I looked among 11 crystals that contain silicon for an elastic constant C12 of 109.8 GPa, within 6.0 GPa. The elastic constant C12 was calculated for one candidate after another, with PBEsol in Quantum ESPRESSO. Earlier calculations give the volume per atom of all candidates, as listed below.

```
candidate,structure,volume per atom (Å³)
Hf2SiGeO8,I-4,9.972
RuWSi,half-Heusler,16.015
SiGeSn2,P-4m2,27.805
SiGe2C,P-4m2,16.271
TiSiC2,R3m,11.585
Si7Ge,P-4m2,20.322
Si4SnC5,I-4,11.254
TiSiO4,F-43m,20.574
LaRh2Si2,I4/mmm,17.140
LaCo2Si2,I4/mmm,15.561
LiNi2Si,Heusler,10.276
```

For crystals that contain silicon, earlier results indicate that a larger volume per atom mostly goes with a smaller value of elastic constant C12, and I chose the candidates with this in mind. A first run for LiNi2Si gives 148.0 GPa. That is too high, so I turned next to a crystal with a larger volume per atom: LaCo2Si2, whose volume per atom is 15.561 Å³. It gives 86.8 GPa. The linear estimate from the last two results is a volume per atom of about 13.575 Å³. Among the remaining crystals, TiSiC2 with 11.585 Å³ is nearest, and its result is 113.7 GPa. I therefore take this crystal as the answer to the search, after three runs in total.